Target: a band gap of 0.73 eV ± 0.01 eV for WMoSe2S2 (P-6m2). The setting varied is biaxial strain in the (0001) plane, and each run is a PBE+D3(BJ) calculation in VASP 6.6.1. The available settings are limited to -1, -0.5, 0, +0.5 and +1 %.

The first run, at 0 %, gives 0.83 eV.
As the result exceeds the target and one run cannot indicate the way to go, a further calculation is done at -1 %, with a result of 0.85 eV.
The result moved further from the target. A run on the opposite side, at +1 %, gives 0.72 eV.
The value is accepted, being within the tolerance, and the search ends.